To see at which biaxial strain in the (001) plane VCrS4 (P2/m) attains an in-plane stress of 1.2 GPa, within 0.3 GPa, we run a sequence of calculations with PBE+D3(BJ) in VASP. The calculations are limited to a fixed set of settings, namely -2, -1, +1 and +2 %, and no values in between are available.

Starting at -2 %, we find -3.2 GPa. The value so far is too low. Since more stretching needs more tensile stress, the next setting should lie on the side this indicates, and so we take -1 %, which gives -1.6 GPa.

From a linear estimate based on the last two runs, the target should lie near +0.7 %. The run at +1 %, as close as the settings allow, gives 1.4 GPa. That meets the tolerance, and we can stop after three runs.